This search uses PBEsol in VASP to find the share of Ag replaced by Cu at which AgBr (rock salt) reaches a Poisson's ratio of 0.4031 within 0.0007. The available settings are 0, 25, 50, 75 and 100 %. Any answer therefore has to be one of these values.

We begin at 100 % and obtain 0.3915.
We started at the edge of the range of settings. That result was too low, which left only the settings on one side as candidates. Of these, 50 % came next, with a result of 0.4029.
That is close enough to the target of 0.4031, and no further runs were needed. In total the search took two runs.